# Setting the lattice parameter a of Fe6CuSn4 (R-3m) through the pressure

The task was to find, by calculation with PET-OMat-S in UPET, the pressure at which Fe6CuSn4 (R-3m) has a lattice parameter a of 5.245 Å within 0.010 Å. I should say that runs are possible at 0, 5, 10 and 20 GPa and at nothing in between.

At 20 GPa, the first calculation gave 5.121 Å.
Up to now the value is too low. It is known that pressure usually shortens the lattice parameters. Following that, the search moves on to 10 GPa, where the result is 5.241 Å.
This result is close enough to 5.245 Å, so no further runs are needed. The search took two runs in total.